The aim is a crystal among 8 crystals that contain gallium whose elastic constant C12 is 76.59 GPa, within 4.00 GPa. The elastic constant C12 is obtained with SevenNet-l3i5 in SevenNet for one candidate after another.

Earlier calculations give the mean nearest-neighbour distance for every candidate, as listed below.

| candidate | structure | mean nearest-neighbour distance (Å) |
|---|---|---|
| AlGaInP3 | P3m1 | 2.401 |
| Ti3GaO6 | R3 | 1.967 |
| Ga2In2Sb3P | R3m | 2.622 |
| Mg4Ga2O7 | P6_3/mmc | 1.977 |
| AlGa2P3 | I-4m2 | 2.377 |
| GaInCu2O4 | P-3m1 | 1.919 |
| Ga7As5N2 | R3m | 2.252 |
| Al2Ga4As3N3 | P3m1 | 2.140 |

Earlier data on crystals that contain gallium show that the elastic constant C12 is mostly lower where the mean nearest-neighbour distance is larger. This holds for crystals that contain gallium and directs the search. The first candidate is Ga2In2Sb3P, with an elastic constant C12 of 22.71 GPa. The result falls short of the target. AlGaInP3, whose mean nearest-neighbour distance is smaller at 2.401 Å, follows and gives 37.61 GPa. With the value too low, the next candidate is Al2Ga4As3N3, with a smaller mean nearest-neighbour distance (2.140 Å). It yields 49.64 GPa. The target lies above this value, so Mg4Ga2O7, at a smaller mean nearest-neighbour distance of 1.977 Å, is calculated next: 128.68 GPa. Closest result: Al2Ga4As3N3, with 49.64 GPa. According to the results and the search rule, the wanted mean nearest-neighbour distance lies between 1.977 Å and 2.140 Å. None of the untried candidates has a value there.